Which of the crystals of three elements has the wanted band gap

The task is to find which of 11 crystals of three elements has a band gap of 4.8 eV, within 0.2 eV. The band gap is calculated for one candidate at a time, with G0W0@r2SCAN in VASP 6.6.1. Before these calculations, the structures were relaxed with HSE06+D3, which is not the method used for the values themselves.

What we know beforehand is the mean atomic mass of every candidate, listed here:

| candidate | structure | mean atomic mass (u) |
|---|---|---|
| In2TeSe | P-3m1 | 109.1 |
| GaBN2 | P-6m2 | 27.1 |
| CaCl2O4 | Ccce | 25.0 |
| In8Se7S | R3m | 94.0 |
| FeC5O5 | C2/c | 17.8 |
| CuCN | R3m | 29.9 |
| AgCN | R3m | 44.6 |
| AuCN | R3m | 74.3 |
| AlSbCl6 | C2/m | 45.2 |
| AlSbBr6 | C2/m | 78.5 |
| AlSbI6 | C2/m | 113.8 |

Within crystals of three elements, those with a higher mean atomic mass have in earlier results mostly shown a smaller band gap, so the mean atomic mass serves as a guide when choosing among the candidates.

1. For the first candidate, AuCN, the calculation gives 5.6 eV.
2. The value is too high. A higher mean atomic mass should help, so we take AlSbBr6, whose mean atomic mass is 78.5 u, and obtain 4.8 eV.

This crystal satisfies the target of 4.8 eV, which ends the search.